### Crystals that contain oxygen: search for a prescribed density

The aim is to identify which of 14 crystals that contain oxygen has a density of 4.70 g/cm³, within 0.20 g/cm³. The density is calculated for one candidate at a time, using LDA in VASP. The known values of mean atomic mass for the candidates are given below.

| candidate | mean atomic mass (u) |
|---|---|
| Mg2ZnO3 (P6_3mc) | 27 |
| Li2ZrMoO6 (R-3) | 30 |
| Lu2Si3O9 (P6_3/mcm) | 41 |
| Ba4Zr3TaO12 (Im-3m) | 60 |
| LaFeAsO (P4/nmm) | 71 |
| LaAlO3 (cubic perovskite) | 43 |
| BaLa2HfO6 (P2_1/c) | 69 |
| BaCaTi2O6 (Amm2) | 37 |
| NaInO (P4/mmm) | 51 |
| BiSbO4 (P-4m2) | 66 |
| HfTiPb2O6 (P4mm) | 74 |
| Ag2SiTeO6 (R3) | 47 |
| Mn2SiO4 (I-42m) | 29 |
| Sc3InO6 (Cm) | 35 |

For crystals that contain oxygen, previous results indicate that the density is mostly higher where the mean atomic mass is higher. The next candidate is chosen on this basis. The first calculation is carried out for BaCaTi2O6 and yields a density of 5.20 g/cm³. Since the result exceeds the target, the next candidate should have a lower mean atomic mass. Li2ZrMoO6, at 30 u, is selected and yields 4.71 g/cm³. This crystal is therefore the one sought, and the search ends after two runs.